## Search over pressure for the lattice parameter c of K2TaNbO6 (P4/mmm)

At which pressure does K2TaNbO6 (P4/mmm) have a lattice parameter c of 7.852 Å, within 0.008 Å? To be answered by LDA calculations in SIESTA. Runs are available only at 0, 5, 10 and 15 GPa.

At 0 GPa: 7.905 Å. Because pressure usually shortens the lattice parameters, a value that is too high calls for a step toward 10 GPa. Run at 10 GPa: 7.795 Å. Estimate by straight line: 4.8 GPa. Next run at 5 GPa: 7.848 Å. That meets the tolerance. No further runs needed.

Run list, in order of execution:

| pressure (GPa) | c (Å) |
|---|---|
| 0 | 7.905 |
| 10 | 7.795 |
| 5 | 7.848 |